Among 13 crystals of three elements, a crystal with a density of 13.095 g/cm³ is sought, within a tolerance of 0.400 g/cm³. Each candidate is calculated in turn, with r2SCAN+rVV10 in VASP.

For all candidates, the mean atomic mass is available in advance. The values are as follows.

```
candidate  structure  mean atomic mass (u)
KTiO3           P4mm                  27.0
WMoSe4          P3m1                  99.3
ReSeS          P-3m1                  99.1
TiNbAl2      Heusler                  48.7
Pt3WSi4           Pm                 110.2
ReMo3Se8        Pmm2                  92.2
LaScO3          P3m1                  46.4
LaGa2Pt3      P6/mmm                 143.9
YAlPd          P-62m                  74.1
NaTiO3          P4mm                  23.8
Sn4Se3S         Pmm2                  93.0
GaInSe2       P6_3mc                  85.6
Sn4SeS3           P1                  81.2
```

The choice is guided by a trend seen in earlier results for crystals of three elements: where the mean atomic mass is higher, the density is mostly higher as well.

The first calculation, for NaTiO3, yielded 3.087 g/cm³. Too low. Following the rule of thumb, LaGa2Pt3 was chosen next for its higher mean atomic mass of 143.9 u, and it gave 13.165 g/cm³. This identifies the crystal in question, and no further candidates were examined.